**Finding the biaxial strain in the (0001) plane that gives WMoSe4 (P-6m2) a chosen minimum direct gap**

Calculations with HSE06@PBE, run in GPAW 26.7.0, can tell us at which biaxial strain in the (0001) plane the minimum direct gap of WMoSe4 (P-6m2) comes to 2.020 eV, within a tolerance of 0.020 eV. The atomic positions and cell shapes come from an earlier relaxation with PBE+D3(BJ), a different method from the one used for the values themselves. It helps to keep in mind that the calculations cover just -1, 0, +1 and +2 %, and nothing beyond these settings.

We begin at 0 %, which gives 1.968 eV.

That is too low, and a single run does not show which way to move, so a second run is made at -1 %. It gives 2.086 eV.

No available setting hits the target. The neighbouring settings -1 % and 0 % bracket 2.020 eV, yet both results miss it by more than the tolerance allows. The nearest is 0 %, which gives 1.968 eV, and a linear estimate between them places the target at roughly -0.4 %.